Calculations with PBE in SIESTA were run to find the strain along [001] under uniaxial stress that brought the volume per atom of ScTaO4 (Pnc2) to 11.871 Å³ within 0.008 Å³. The calculations could be set up at -1.6, -0.8, 0, +0.8 and +1.6 % and at no other settings.

At 0 %, the initial run yielded 11.908 Å³. Because stretching a crystal usually gives it more volume, and because the value so far was too high, the search continued with −1.6 %. This run gave 11.827 Å³. A straight line through the last two runs reached the target at about −0.73 %. The nearest available setting was −0.8 %, which gave 11.869 Å³. This was within the tolerance, and the search ended after three runs.